The question is which of 10 crystals that contain manganese has a maximum atomic spin moment of 3.0 μB, within 0.1 μB. The maximum atomic spin moment is calculated for one candidate at a time with LDA (VWN) in FLEUR. These calculations start from structures that had already been relaxed with PBEsol.

For each candidate, the density of states near the Fermi level is known from previous calculations and is shown below.

| candidate | structure | DOS within 0.2 eV of the Fermi level (states/eV per atom) |
|---|---|---|
| MnNi2Pd2Pt3 | Cmmm | 1.4 |
| SrMn2As2 | P-3m1 | 0.8 |
| MnFeCoPd | P4mm | 1.2 |
| BaMn2As2 | I4/mmm | 0.4 |
| MnFe2Ni2Pt3 | Cmmm | 1.0 |
| MnCr2Ni2Pt3 | Cmmm | 1.5 |
| Mn3Ni2PtSb3 | P3m1 | 0.2 |
| MnGaSe2I | P2/m | 0.4 |
| Mn2Te3 | R-3c | 0.8 |
| LaMnCu2 | P4/mmm | 0.7 |

The choice of candidates is guided by earlier results for crystals that contain manganese, in which a higher density of states near the Fermi level has mostly gone together with a smaller maximum atomic spin moment. The search begins with LaMnCu2, for which the maximum atomic spin moment is 3.5 μB. As the result lies above the target, the search continues with MnFe2Ni2Pt3, where the density of states near the Fermi level is higher at 1.0 states/eV per atom, and obtains 3.0 μB. Since this meets the target value 3.0 μB, the search is finished.